### Using biaxial strain in the (010) plane to adjust the volume per atom of MoO3 (Pnma)

The question is this. At which biaxial strain in the (010) plane does the volume per atom of MoO3 (Pnma) reach 12.466 Å³, within 0.030 Å³? We answer it with calculations using r2SCAN+rVV10 in VASP 6.6.1. Runs can only be made at 0, +0.8, +1.6 and +2.4 %.

The first run, at 0 %, gives 12.306 Å³.

Here the result is too low. Since stretching a crystal usually gives it more volume, we can tell where to look rather than guess. The next run uses +0.8 %, and it yields 12.470 Å³.

This is within the tolerance of the target, so the search ends after two runs.